Our goal here is a minimum direct gap of 1.76 eV for Si2GeSn (P3m1), within 0.09 eV. We vary the thickness of a hydrogen-capped film with (11-20) faces and calculate each setting with PBE in the unnamed plane-wave code. We can only run calculations at 4.1, 6.2, 8.2 and 10.3 Å, so those are the settings we have to work with.

At 6.2 Å, our first calculation gives 2.29 eV. That is too high, and one run doesn't tell us which way to go, so we try 10.3 Å next, which gives 1.32 eV. Now the target sits between the results at 6.2 Å and 10.3 Å, so we run 8.2 Å, which lies between them, and get 1.71 eV. We are within the tolerance now, so we can stop. In total it takes three runs.

Below, the runs appear in the order we made them, each one as described above.

| thickness (Å) | minimum direct gap (eV) |
|---|---|
| 6.2 | 2.29 |
| 10.3 | 1.32 |
| 8.2 | 1.71 |